Which of 11 crystals that contain lanthanum has a density of 10.267 g/cm³, within 0.090 g/cm³? I calculate the density one candidate at a time with SevenNet-0 in SevenNet.

For guidance, here is the mean atomic mass of each candidate, known beforehand.

```
candidate,structure,mean atomic mass (u)
LaAg2SbSe2O2,P4mm,83.29
KLaRu2O6,P4/mmm,47.61
La2TeS2,P-3m1,93.91
LaRu2P2,I4/mmm,80.60
CaLa2Cu2O6,I4/mmm,49.18
LaMn2Ge2,I4/mmm,78.81
LaCuSbO,P4/nmm,85.05
LaPb3,Cu3Au type,190.13
LaSO,Cmce,62.32
RbKLa2Sn4O12,I4/mmm,53.46
KLaTi2O6,P4/mmm,36.97
```

For crystals that contain lanthanum, earlier results show mean atomic mass and density mostly rising together: a higher mean atomic mass usually means a higher density. I pick candidates accordingly.

The first candidate is LaSO, and its density comes out as 5.270 g/cm³. Too low. I pick LaPb3, with a higher mean atomic mass of 190.13 u, and get 10.245 g/cm³. That puts it within the tolerance of the target, so this is the crystal sought, found after two runs.